## Candidates among crystals of four elements for a required Young's modulus

To find which of 12 crystals of four elements has a Young's modulus of 112 GPa within 8 GPa, calculations with SevenNet-l3i5 in SevenNet were carried out candidate by candidate.

Values of the formation energy, obtained in earlier calculations, are available for all candidates and are listed below.

| candidate | formation energy (eV/atom) |
|---|---|
| Mn3Ni3GeP2 (P-6) | −0.50 |
| Cs3Ta2NbO9 (P-3m1) | −2.31 |
| Mg6Te4SeS (P3) | −1.01 |
| BaPd2AsP (P4mm) | −0.82 |
| TiNbW2Si4 (Pmm2) | −0.32 |
| Sr2ZrTiO6 (P4/mmm) | −3.15 |
| Na6ZnAlSn (Cm) | −0.05 |
| Sr2Li2AlSn (P6_3mc) | −0.31 |
| Sr3Cu2PbO6 (P-1) | −1.78 |
| CoNiRu2Si8 (R3m) | −0.41 |
| Hf3Co3Si2Ge (P-6) | −0.78 |
| Zr2Hf2Si3Ge (Pm) | −0.84 |

For crystals of four elements, earlier results indicate that the Young's modulus is mostly lower where the formation energy is higher. This was taken into account when the candidates were chosen.

First, Sr2Li2AlSn was calculated, yielding a Young's modulus of 34 GPa.

This result is too low, so a candidate with a lower formation energy was taken next: Mg6Te4SeS, with a formation energy of −1.01 eV/atom. It gave 37 GPa.

Too low a result led to the choice of a crystal with a lower formation energy, namely Sr3Cu2PbO6 (−1.78 eV/atom), which yielded 115 GPa.

The search was accordingly concluded, this crystal being the one that was looked for.